**Selection of a crystal with a given effective hole mass from crystals with the cubic perovskite structure**

The question is which of 11 crystals with the cubic perovskite structure has an effective hole mass of 0.765 mₑ, within 0.050 mₑ. The effective hole mass is calculated for one candidate at a time with LAK in VASP 6.6.1. The minimum direct gap of each candidate, known from earlier calculations, is listed in the table below.

```
candidate	minimum direct gap (eV)
CsSrH3	3.3
CsCaBr3	5.5
CsCaH3	3.8
BaZrO3	4.1
SrHfSe3	1.4
CsBaH3	2.6
KPbCl3	2.9
CsGeBr3	1.0
SrHfS3	1.9
CsSnBr3	1.0
CsPbBr3	2.4
```

The candidates were chosen with the help of a trend seen in earlier results for crystals with the cubic perovskite structure: where the minimum direct gap is larger, the effective hole mass is mostly larger as well. For BaZrO3, the first candidate, an effective hole mass of 1.268 mₑ is calculated. With the result above the target, CsBaH3 is calculated next, as its minimum direct gap of 2.6 eV is smaller. This yields 0.784 mₑ. The target of 0.765 mₑ is met within the tolerance, so this crystal is the one that was looked for.